We want the pressure at which ZnSiN2 (Pna2_1) has a change in volume per atom of -2.5 %, within 0.3 %. To find it, runs are made with PET-OMat-S in UPET. Only the settings 5, 10, 15 and 20 GPa are available for calculation.

Starting at 10 GPa, we obtain -4.7 %.

That is too low, and one run does not show which way to go, so a second run is made at 15 GPa. It gives -6.6 %.

Drawing a straight line through the last two results, we expect the target at about 4.2 GPa. The nearest setting we can use is 5 GPa. It gives -2.5 %.

The value lies inside the tolerance, so the search finishes with three runs.